The task is to locate the biaxial strain in the (001) plane for which the density of Al2InFe3Co6 (Immm) equals 7.936 g/cm³, with a tolerance of 0.020 g/cm³. All runs use MACE-MPA-0 in MACE 0.3.16. Calculations are available only at -3.6, -2.4, -1.2 and 0 %, so the question can be answered only for these settings.

The first run, at -2.4 %, gives 8.066 g/cm³.

Given that stretching a crystal usually lowers its density, and that the present value is too high, the setting -1.2 % follows. Its result is 7.937 g/cm³.

In total two runs were needed, as this result falls within the tolerance.